Goal of this workflow: among 12 crystals that contain germanium, find one whose formation energy is within 0.080 eV/atom of -0.430 eV/atom. The candidates are calculated one at a time in the unnamed plane-wave code at the r2SCAN level.

The table below lists the mean atomic mass of each candidate, which is already known.

| candidate | structure | mean atomic mass (u) |
|---|---|---|
| V3GeS8 | Immm | 40.16 |
| SiGe2SnO8 | P1 | 35.00 |
| Mo5Ge3 | I4/mcm | 87.20 |
| Ge2Sn3O10 | Cmmm | 44.09 |
| GeSn3S8 | C2 | 57.10 |
| Si4GeC3O16 | C2 | 19.87 |
| W4Si7Ge | Amm2 | 83.72 |
| GeSn5N8 | I-4 | 55.59 |
| ZrTiGe2O8 | Immm | 34.36 |
| RhGe | P2_13 | 87.77 |
| TiNiGe | half-Heusler | 59.73 |
| Ru2Ge3 | I4/mmm | 84.01 |

In earlier results for crystals that contain germanium, the formation energy was mostly higher where the mean atomic mass was higher. We use that to pick the next candidate.

For ZrTiGe2O8, the first candidate, we get -2.601 eV/atom.

Too low, so we pick a candidate with a higher mean atomic mass. RhGe has 87.77 u and gives -0.492 eV/atom.

The result lies within the tolerance, which makes this crystal the answer.